Which of 13 crystals of four elements reaches a volume per atom of 12.9 Å³, within 0.8 Å³? Each candidate is calculated in turn with PBE in CP2K 2026.2. The mean atomic mass of each candidate is already known and is listed below.

```
candidate    structure  mean atomic mass (u)
TaMoCN             R3m                    76
LaYPt4Sn4         P4mm                   148
SnBi2Se2S         Imm2                   121
ZrHfTi2N4         C2/m                    53
SrLi3InTe4       P-43m                    82
BaTi2PbO6         Amm2                    54
Al2Ga3Sb4As         Cm                    83
Li6HS2Cl            C2                    14
Al2InBi2As          Cm                   110
LiCdAsO4           I-4                    37
MgZn2Se2S        P-3m1                    58
HfCu2HgS4        I-42m                    79
Ba2ZrNbO6        Fm-3m                    55
```

Since earlier results for crystals of four elements mostly pair a higher mean atomic mass with a larger volume per atom, the search is steered accordingly.

1. First, ZrHfTi2N4 is calculated, giving 10.8 Å³.
2. Since the result is too low, MgZn2Se2S is taken next, with its higher mean atomic mass of 58 u. It gives 19.2 Å³.
3. Since the result lies above the target, the next candidate should have a lower mean atomic mass. The choice is BaTi2PbO6 (54 u), giving 13.4 Å³.

This is the crystal in question, and no further candidates need be examined.